Our target is a work function of 6.146 eV for ZrSnSe4 (single layer), with a tolerance of 0.005 eV. The setting we vary is the biaxial strain in its plane, and each run uses r2SCAN in VASP. Only the settings -1, -0.5, 0 and +0.5 % can be used for runs.

Our first setting is 0 %. The result is 6.181 eV. The value is too high. With only one run we cannot tell the direction, so we try +0.5 % next and get 6.218 eV. The linear estimate from the last two runs is about -0.47 %, so the next run is at -0.5 %, the nearest available setting. It gives 6.149 eV. With that, the target is reached within the tolerance and the workflow stops.